Which strain along [001] under uniaxial stress gives ZrNbPb2O6 (P4/mmm) a density of 8.37 g/cm³, allowing 0.01 g/cm³? The answer comes from calculations with PBEsol, run in GPAW. Runs can only be done at 0, +1, +2 and +3 %. Nothing in between is available.

A first run at 0 % gives a value of 8.46 g/cm³.

We know that stretching a crystal usually lowers its density. With the value so far too high, the next setting to try is +1 %. It gives 8.42 g/cm³.

The linear estimate from the last two runs puts the target near +2.2 %. We run at +2 %, the closest setting, and obtain 8.37 g/cm³.

The target of 8.37 g/cm³ is met within the tolerance, and the search finishes after three runs.